PBEsol calculations in Quantum ESPRESSO are run on 17 crystals that contain niobium, one at a time, until one shows a formation energy of -2.2286 eV/atom within 0.1000 eV/atom.

The candidates and their known mean atomic masses:

```
candidate                  mean atomic mass (u)
ScNbO4 (I4_1/a)                            33.6
Nb3CN2 (C2/m)                              53.1
Ti5NbN6 (C2/m)                             34.7
NbP (WC type)                              61.9
TaNb2V3N6 (P31m)                           50.3
NbPO4 (Pna2_1)                             31.3
TiNbRu6 (P4/mmm)                           93.4
NbMoN (P3m1)                               67.6
Ti2NbMoO8 (C2/m)                           34.4
BaNbO3 (cubic perovskite)                  55.6
NbRuSb (half-Heusler)                     105.2
Nb3VO8 (C2/m)                              38.1
TiNbAsC (R3m)                              56.9
ZrNb4VN6 (P3m1)                            49.8
LiNbF3 (P6_3/mmc)                          31.4
NbMoO5 (I4mm)                              38.4
TaNbW2 (F-43m)                            160.4
```

In earlier results on crystals that contain niobium, the formation energy was mostly higher for those with a higher mean atomic mass. This trend guides the choice. The first calculation, for NbRuSb, gives a formation energy of -0.4074 eV/atom. This is too high, so the next candidate has a lower mean atomic mass: NbMoO5, at 38.4 u. It gives -2.1860 eV/atom. This is the crystal the search was looking for. It took two runs.